**Finding the share of Pb replaced by Sr that gives PbS (rock salt) a chosen density**

At what share of Pb replaced by Sr does the density of PbS (rock salt) come to 7.48 g/cm³, give or take 0.20 g/cm³? This search answers the question with r2SCAN calculations run in VASP 6.6.1. Runs are available at 0, 25, 50, 75 and 100 % and at no other settings.

The first run, at 25 %, gives 6.47 g/cm³. The result is lower than wanted. Which way to move is not yet known from one run, so the next calculation is at 75 %. It gives 4.54 g/cm³.

Since the last step took us away from the target, the next setting is 0 %, on the other side. It gives 7.45 g/cm³. The result is close enough to the target of 7.48 g/cm³, and no further runs are needed.

For reference, the runs are listed below in the order in which they were made.

```
share replaced (%)  density (g/cm³)
25                             6.47
75                             4.54
0                              7.45
```